# Choosing the thickness of a film with (10-10) faces at which CdSe (wurtzite) attains a required minimum direct gap

This section looks for the thickness of a film with (10-10) faces at which the minimum direct gap of CdSe (wurtzite) comes to 1.01 eV (to within 0.03 eV). The calculations use PBE in VASP 6.6.1. A run may be requested at 3.8, 7.6, 11.4 and 15.2 Å, but not at any other setting.

The first run, at 7.6 Å, gives 1.33 eV. Too high, then. Since one run alone does not indicate the direction, we make a second at 11.4 Å and obtain 1.14 eV.

The direction was right, but the step fell short, so we continue to 15.2 Å. The result is 1.00 eV. That is close enough to the target to count, and the search ends here.